Target mean nearest-neighbour distance: 2.553 Å, within 0.020 Å. Candidates: 9 crystals of space group P-6m2. Calculated one by one, AM05, VASP. Candidates and their mean atomic mass, known in advance:

| candidate | mean atomic mass (u) |
|---|---|
| CaPbP | 92.75 |
| Ge2Sn | 87.99 |
| K2Zn2CO | 39.49 |
| SrPbP | 108.60 |
| Pt2SnBi | 179.46 |
| Y2Te2O | 89.80 |
| LaPbP | 125.69 |
| Ti3Mn3Sn2 | 68.23 |
| Al2Ni3Cu | 48.93 |

Among crystals of space group P-6m2, earlier results link a higher mean atomic mass to a larger mean nearest-neighbour distance in most cases. The choice follows this.

First candidate: CaPbP. Mean nearest-neighbour distance: 2.964 Å. The value is too high. With a lower mean atomic mass of 39.49 u, K2Zn2CO is next and gives 2.384 Å. Linear estimate for mean atomic mass: 55.01 u. Al2Ni3Cu is closest among those left, with 48.93 u. Value 2.368 Å. Result for Al2Ni3Cu went the wrong way. Mean atomic mass alone does not decide it. Continuing. Under target, so higher mean atomic mass next. Candidate Ge2Sn, mean atomic mass 87.99 u. Result: 2.541 Å. The crystal we looked for is found. The search ends.